## Finding a crystal with a target effective electron mass among crystals of three elements

The aim is to find, among 13 crystals of three elements, a crystal whose effective electron mass is 0.328 mₑ to within 0.040 mₑ. The effective electron mass was computed with PBE in Quantum ESPRESSO 7.5, one candidate at a time. We did not relax the structures again. They had already been relaxed with PBEsol. The table below gives the band gap for each candidate, as obtained in earlier calculations.

| candidate | band gap (eV) |
|---|---|
| In2BN3 (P3m1) | 0.4 |
| Y3TaO7 (C222_1) | 3.6 |
| GaCuS2 (I-42d) | 0.9 |
| SiGe5N8 (I-4) | 2.3 |
| ZrSO (P2_13) | 2.5 |
| MnCr2O4 (I4_1md) | 1.2 |
| KInS2 (R-3m) | 2.1 |
| RbCdF3 (cubic perovskite) | 3.1 |
| LaGaO3 (cubic perovskite) | 3.4 |
| HfSiC2 (P6_3mc) | 1.0 |
| HfSnN2 (Ima2) | 1.6 |
| Ge3Pb5O8 (Imm2) | 0.8 |
| ZnSiO3 (R32) | 3.3 |

Earlier results for crystals of three elements show that those with a larger band gap mostly have a larger effective electron mass. We use this to guide the choice of candidates.

For the first candidate, HfSiC2, the calculation yields an effective electron mass of 0.502 mₑ. The value lies above the target. A crystal with a smaller band gap is therefore next: In2BN3, whose band gap is 0.4 eV. It gives 0.080 mₑ. From the last two results, a straight line suggests a band gap of about 0.8 eV. The nearest candidate still available is Ge3Pb5O8, with 0.8 eV, and its result is 0.353 mₑ. This crystal therefore meets the requirement, and no further candidates need to be calculated.